Which share of P replaced by As brings the density of CaAgP (P-62m) to 6.002 g/cm³, within 0.040 g/cm³, was established by successive PBEsol calculations with VASP. Only the settings 0, 33.3, 66.7, 83.3 and 100 % can be examined, as the runs are restricted to these values.

The first calculation, at 33.3 %, gives 5.455 g/cm³. To learn how the value responds, a second run at 83.3 % follows the first, too low, result. It gives 5.850 g/cm³. The last step went in the right direction but not far enough, so the next calculation is made further on, at 100 %. It gives 5.976 g/cm³. This is close enough to the target of 6.002 g/cm³, and the search ended after three runs.